The question addressed is at which share of Ta replaced by Nb the lattice parameter c of TaS2 (CdI2 type) comes to 5.9456 Å, within 0.0020 Å. It is answered with rVV10 calculations in the unnamed plane-wave code. Calculations can be carried out at 0, 25, 50, 75 and 100 % and at no other settings.

A value of 5.9325 Å results from the initial run at 100 %. The first run was made at one end of the available settings, and its value was too low. Only settings on one side remain, so 50 % was run next. It gave 5.9502 Å. A run at 75 % follows, as the target lies between the results at 50 % and 100 %. The value obtained is 5.9414 Å. No setting gives a result within the tolerance. The target of 5.9456 Å lies between the results for the neighbouring settings 50 % and 75 %, but neither is close enough. The closest is 75 %, with 5.9414 Å. A straight line between the two results reaches 5.9456 Å at about 63 %.